I searched for the biaxial strain in the (0001) plane at which the minimum direct gap of Al5InN6 (P31m) comes to 4.258 eV, with a tolerance of 0.010 eV, running HSE06 in the unnamed code. I took the crystal structures from an earlier relaxation with PBE and did not relax them again. I can only run the calculations at -3, -1.5, 0, +1.5 and +3 %, so the answer has to come from one of those settings.

First I tried 0 %. That gives 4.198 eV.

That falls short of the target. With only one run the direction is unknown, so I checked -3 %, which gives 4.298 eV.

Linearly, the last two runs point to about -1.8 %. I used -1.5 %, the nearest available setting, which comes out at 4.265 eV.

That falls inside the tolerance, and the search took three runs in total.